For VC (rock salt), the biaxial strain in the (001) plane is sought at which the volume per atom equals 8.39 Å³ to within 0.03 Å³. Each run uses LDA in GPAW. The available settings are limited to -2, -1, 0, +1 and +2 %.

The first run, at +2 %, gives 8.83 Å³. So far the value is too high. The next setting, +1 %, is chosen on the side indicated by the fact that stretching a crystal usually gives it more volume, and it gives 8.69 Å³.

A straight line through the two latest runs meets the target at roughly -1.1 %. The next run is therefore at -1 %, the nearest available setting, giving 8.41 Å³. This meets the target of 8.39 Å³ within the tolerance, and no further runs are needed.

The following table collects every run described above, ordered as they were carried out.

| strain (%) | volume per atom (Å³) |
|---|---|
| 2 | 8.83 |
| 1 | 8.69 |
| -1 | 8.41 |